Which of 8 films with (110) faces has a surface energy of 0.4 J/m², within 0.1 J/m²? Candidates were calculated one at a time using SevenNet-0+D3(BJ) in SevenNet.

Previously calculated mean nearest-neighbour distances of the candidates are listed below.

```
candidate,crystal structure,film,mean nearest-neighbour distance (Å)
CsF(110),rock salt,12.6 Å,2.900
LaOF(110),half-Heusler,4.1 Å,2.291
ZrNF(110),half-Heusler,9.1 Å,2.148
CdSe(110),zinc blende,10.7 Å,2.626
Sc3Al2N5(110),C2/m,11.6 Å,2.013
Cs2TiBr2Cl4(110),Imm2,18.0 Å,2.681
SiO2(110),C222_1,4.3 Å,1.633
GaCuSe2(110),I-42d,5.9 Å,2.375
```

For films with (110) faces, earlier results indicated that the surface energy was mostly lower where the mean nearest-neighbour distance was larger. The search made use of this.

The first candidate was LaOF(110), with a surface energy of 0.7 J/m². With the result too high, the search moved to a larger mean nearest-neighbour distance: GaCuSe2(110) (2.375 Å), which gave 0.6 J/m². A straight line through the last two results put the target at a mean nearest-neighbour distance of about 2.543 Å. Of the remaining candidates, CdSe(110) came nearest (2.626 Å) and gave 0.5 J/m². This crystal fulfilled the target, 0.4 J/m², and the search ended after three runs.